For Al2PN (P3m1), we look for the biaxial strain in the (0001) plane that brings the volume per atom to 14.516 Å³, to within 0.040 Å³, using AM05 calculations in VASP. For this, the options are -2, -1, 0, +1 and +2 %, with nothing outside that list.

Run one is at 0 % and comes out at 14.945 Å³.

The value so far is too high. Since stretching a crystal usually gives it more volume, the next run uses -2 %, which gives 14.538 Å³. Close enough to 14.516 Å³, so no further runs are needed.